### Finding the pressure for a target net spin moment per atom in MnGa (P4/mmm)

The question is at which pressure the net spin moment per atom of MnGa (P4/mmm) reaches 1.375 μB, within 0.005 μB. Calculations with r2SCAN in VASP 6.6.1 answer it. Runs can be carried out at 0, 3, 6 and 9 GPa and at no other settings.

The first run is at 0 GPa. It gives 1.453 μB. With the starting setting at the edge of what is available and its result above the target, the search can only proceed in one direction. It moves to 3 GPa, where the calculation returns 1.412 μB.

A straight line through the two latest runs suggests about 5.7 GPa. The run is made at 6 GPa, the closest available setting. It gives 1.374 μB. This value is close enough to 1.375 μB. The search ends after three runs.